Finding the biaxial strain in the (001) plane that gives KNbO3 (cubic perovskite) the wanted band gap

This search looks for the biaxial strain in the (001) plane at which the band gap of KNbO3 (cubic perovskite) equals 1.56 eV, with a tolerance of 0.01 eV. The calculations are done with PBEsol in FLEUR MaX-R8.1. No setting other than -2, -1, 0, +1 and +2 % is available for a run.

At 0 %, the starting point, the result is 1.52 eV. A second point is needed, as the first is too low and says nothing about the trend. At +2 % the value is 1.42 eV. By a linear estimate from the two most recent runs, the target lies at about -0.8 %. At -1 %, the nearest available setting, the result is 1.54 eV. The target has not yet been reached in this direction, so -2 %, further along, is tried next and gives 1.56 eV. This meets the tolerance. The search is complete.